**Search over strain along [100] under uniaxial stress for a target maximum atomic spin moment of Mn2FeSnC (P4/mmm)**

A search was made for the strain along [100] under uniaxial stress that brought the maximum atomic spin moment of Mn2FeSnC (P4/mmm) to 1.37 μB, within 0.01 μB, using calculations with PBEsol in SIESTA. The atomic positions and cell shapes were taken from an earlier relaxation with PBE. The calculations were restricted to -1.5, 0, +1.5 and +3 %, and no other settings were available.

The first run, at 0 %, gave 1.40 μB.

Being too high, the result called for a second run, since one run alone did not indicate the direction. At -1.5 %, the value was 1.37 μB. This value satisfied the tolerance set for the target, and the search finished after two runs in total.